### Target volume per atom of Ge8Se5S3 (C2/m) via control of pressure

Target: volume per atom of Ge8Se5S3 (C2/m) equal to 20.19 Å³, tolerance 0.02 Å³. Variable: pressure. Method: PBEsol. Program: VASP. Runs are available only at the following settings: 0, 0.5, 1 and 1.5 GPa.

At 0 GPa, the calculated value is 20.62 Å³.

As pressure lowers the volume per atom, a value that is too high indicates on which side to continue. The next run uses 1 GPa and yields 20.34 Å³.

A straight line through the last two runs reaches the target at about 1.54 GPa. The nearest available setting is 1.5 GPa, which gives 20.20 Å³.

This meets the target within the tolerance, which concludes the search.